**The band gap of SiC (zinc blende) as a function of uniaxial strain along z**

The question here concerns SiC (zinc blende): for what uniaxial strain along z is its band gap equal to 1.49 eV, within 0.02 eV? I address it with r2SCAN, as implemented in the unnamed code. Calculations are available only at the following settings: -3, -2.5, -2, -1.5, -1, -0.5 and 0 %.

The run at -0.5 %, with which I began, gives 1.66 eV.

This is too high. Since one run does not tell me in which direction to move, I made a second run at -1 %, which gives 1.60 eV.

A straight line through the last two runs reaches the target at about -1.92 %. The nearest available setting is -2 %, and there I obtain 1.48 eV.

This lies within the tolerance of the target, so I end the search here, after three runs.